The aim here is to find the biaxial strain in the (001) plane at which ScAl2InO6 (P2_1/c) has a band gap of 1.974 eV to within 0.010 eV. We address this with LDA in VASP 6.6.1. The crystal structures had been relaxed with PBE before these calculations. Runs are available at -1, -0.5, 0, +0.5 and +1 % and at no other settings.

A first run at 0 % returns 1.851 eV. The result is below the target, but from one run the direction to take is unclear. A run at +1 % gives 1.725 eV. From a straight line through the last pair of results, the target should be reached near -0.98 %. The nearest setting available to us is -1 %, and it yields 1.976 eV. This is within the tolerance of the target value, so the search ends here after three runs.